The question is which biaxial strain in the (001) plane brings the maximum zone-centre phonon frequency without LO shift of OsMo3 (Pm-3n) to 282 cm⁻¹, within 2 cm⁻¹. It is answered by PBEsol calculations carried out with the unnamed plane-wave code. Runs are available at -2.4, -1.2, 0, +1.2 and +2.4 % and at no intermediate or further settings.

The first run, at 0 %, gives 289 cm⁻¹. The first value exceeds the target. To find which way to go, -1.2 % is tried next, which gives 306 cm⁻¹. The value moved away from the target. The next run is therefore at +1.2 %, on the opposite side, and gives 282 cm⁻¹. This is within the tolerance, so the search ends after three runs.